Which strain along [010] under uniaxial stress gives In5As2P3 (Cm) the wanted uniaxial stress

The question is at which strain along [010] under uniaxial stress the uniaxial stress of In5As2P3 (Cm) reaches 1.09 GPa, within 0.10 GPa. I answered it with GFN1-xTB calculations in tblite 0.8.0. The setup allows runs at -2.4, -1.2, +1.2 and +2.4 % and at no other settings.

I started at -2.4 %, which gives -1.48 GPa.

The value so far is too low. Since more stretching needs more tensile stress, the next run was +1.2 %, which gave 0.70 GPa.

From a straight line through the last two points, the target falls at about +1.8 %. At +2.4 %, the nearest setting, the result is 1.40 GPa.

No setting reaches the target of 1.09 GPa within the tolerance. The target lies between the results for +1.2 % and +2.4 %, which are neighbouring settings, but neither result is close enough. The closest is +2.4 %, at 1.40 GPa. A straight line between the two results reaches 1.09 GPa at about +1.9 %.